Aim: find the biaxial strain in the (0001) plane at which Zn2CdHgS4 (P3m1) has a volume per atom of 22.94 Å³, within 0.05 Å³. Calculations with PBEsol in CP2K. Runs can be set up at -1.2, 0, +1.2 and +2.4 %. Intermediate settings are not possible.

The first calculation, at 0 %, yields 22.30 Å³. Value too low at this point. Because stretching a crystal usually gives it more volume, the correction points toward +1.2 %. Run at +1.2 %: 22.61 Å³.

From a linear estimate through the last two points, the target lies at about +2.5 %. The nearest setting available is +2.4 %, which gives 22.95 Å³. The target was 22.94 Å³, and this result is within tolerance. Done.